# Finding a target band gap among crystals that contain silicon

Among 13 crystals that contain silicon, I searched for one with a band gap within 0.1 eV of 1.4 eV, calculating the candidates one at a time with PBE0 in VASP 6.6.1. The crystal structures come from an earlier relaxation with PBE. The table below gives the known mean atomic mass of every candidate.

| candidate | mean atomic mass (u) |
|---|---|
| Si2Ge3Sn (I-4m2) | 65.5 |
| HfSi2GeO8 (P-1) | 36.3 |
| Si5Sn3 (C2/c) | 62.1 |
| TiSiC2 (P6_3mc) | 25.0 |
| SnSiO4 (P2) | 35.1 |
| YNbSi2O8 (I-4) | 30.5 |
| Si5GeC6 (P3m1) | 23.8 |
| Mg2SiGeO6 (R3) | 24.5 |
| Zr2SiGeO8 (Cmm2) | 34.3 |
| SiGe (Ama2) | 50.4 |
| Li2MgSiS4 (Pmn2_1) | 24.3 |
| Si3Ge (P-4m2) | 39.2 |
| SiSnSe4 (P2) | 77.1 |

For crystals that contain silicon, earlier results indicate that a higher mean atomic mass mostly goes with a smaller value of band gap, and I chose the candidates with this in mind. The first candidate is Zr2SiGeO8, and its band gap comes out as 4.9 eV. The result lies above the target, so the next candidate was Si2Ge3Sn, with a higher mean atomic mass of 65.5 u. Its result is 1.4 eV. This is the crystal sought, with a value that matches 1.4 eV within the tolerance.